## Search over pressure for a chosen density of CrN (I4/mmm)

Target: a density of 6.32 g/cm³ for CrN (I4/mmm), within 0.01 g/cm³. Calculations with PBE in Quantum ESPRESSO search over pressure. Available settings for runs: 0, 2.5, 5 and 10 GPa, and none in between.

A first calculation at 0 GPa yields 6.20 g/cm³. The current value is too low. As pressure raises the density, the search steps to 5 GPa and obtains 6.32 g/cm³. The result lies within tolerance, and the search is complete after two runs.